**Finding the pressure at which Si (diamond) has the desired Young's modulus**

This search concerns Si (diamond): which pressure brings its Young's modulus to 156 GPa, within 1 GPa? Each run is a calculation with PBE in VASP 6.6.1. Only the settings 0, 2, 4, 6 and 8 GPa are available for runs.

The search begins at 0 GPa, with a result of 152 GPa. Since the first run was made at an extreme setting and returned a value that was too low, the search can continue in one direction only. The next run used 2 GPa and gave 156 GPa. This value meets the tolerance, and no further runs are needed.